Our task is to find the pressure that brings the lattice parameter b of NaLiTa2Ge2O10 (C2) to 8.91 Å, within 0.01 Å. Each trial is a calculation with PBEsol, run in VASP. The available settings are limited to 0, 2, 4 and 8 GPa. Other settings cannot be computed.

At 0 GPa, the starting point, the value comes out as 8.98 Å. Here the result is too high. Since pressure usually shortens the lattice parameters, we can tell where to look rather than guess. The next run uses 4 GPa, and it yields 8.91 Å. The result lies within the tolerance, so no further runs are needed.